# Which of the crystals that contain arsenic has the wanted maximum zone-centre phonon frequency without LO shift

There are 11 crystals that contain arsenic to choose from. The target is a maximum zone-centre phonon frequency without LO shift of 351 cm⁻¹, with a tolerance of 10 cm⁻¹. The candidates are calculated one after another with PET-MAD-S 1.6 in UPET 0.3.1.

The following table gives the mean atomic mass of each candidate, which is already known.

| candidate | structure | mean atomic mass (u) |
|---|---|---|
| Al2SbAs2P | Imm2 | 59.42 |
| AlGa4As5 | I-4m2 | 68.05 |
| Ga2In2Sb3As | Pmm2 | 101.16 |
| NaAsNF | R3m | 32.73 |
| Al5Sb2As2P | Cm | 55.92 |
| Na4Hg2SbAs | Amm2 | 86.23 |
| AlIn2Sb2As | P3m1 | 95.84 |
| Ga4SbAsP2 | Cm | 67.19 |
| Nb4As3C | P3m1 | 76.05 |
| Ga7AsP6 | R3m | 53.49 |
| SrFe2As2 | I4/mmm | 69.83 |

The choice of candidate follows earlier results. For crystals that contain arsenic, the maximum zone-centre phonon frequency without LO shift mostly falls as the mean atomic mass rises.

The search begins with Ga2In2Sb3As. Its maximum zone-centre phonon frequency without LO shift is 221 cm⁻¹. This result is too low. So the next candidate should have a lower mean atomic mass. I chose Nb4As3C, with a mean atomic mass of 76.05 u. It gives 590 cm⁻¹. From the last two results, a straight line points to a mean atomic mass near 92.31 u. Among those left, AlIn2Sb2As has the closest value, 95.84 u. The calculation gives 346 cm⁻¹. The result lies within the tolerance. This crystal is the answer, found after three runs.